At what strain along [001] under uniaxial stress is the density of HfNbCr2Mo4 (P4/mmm) 10.161 g/cm³, to within 0.008 g/cm³? We find out with PET-OMat-S calculations in UPET. Runs are possible only at -1, 0, +1 and +2 %.

A run at 0 % opens the search with 10.139 g/cm³.

The current result is too low. It is known that stretching a crystal usually lowers its density. This points to -1 %, which gives 10.177 g/cm³.

No setting reaches 10.161 g/cm³ within the tolerance. -1 % and 0 % are neighbours, and their results bracket the target, but neither lies within the tolerance. The closest is -1 %, with 10.177 g/cm³. A straight line between the two results reaches 10.161 g/cm³ at about -0.6 %.